Calculations with PBE in VASP 6.6.1 are made for one candidate at a time, to find which of 11 crystals of space group P4/m that contain oxygen has a band gap of 2.3 eV within 0.1 eV. Earlier calculations give the following values of the formation energy for the candidates.

```
candidate	formation energy (eV/atom)
Sr2HfSnO6	-2.811
Li2TaAsO6	-1.964
Sr2TiSnO6	-2.670
Sr2HfPbO6	-2.531
Na2TaNbO6	-2.597
Sr4ZrSn3O12	-2.497
Li2TaPO6	-2.165
Li2VSbO6	-1.817
Sr2ZrSnO6	-2.766
Sr2HfTiO6	-3.261
Li2TaNbO6	-2.574
```

For crystals of space group P4/m that contain oxygen, a higher formation energy has mostly been found together with a smaller band gap. The next candidate is chosen on this basis.

Li2TaNbO6 is calculated first and yields 2.0 eV. Too low a value is obtained, so the search moves to a lower formation energy. For Sr2TiSnO6, with -2.670 eV/atom, the result is 2.4 eV. This crystal matches the target of 2.3 eV, and the search is stopped.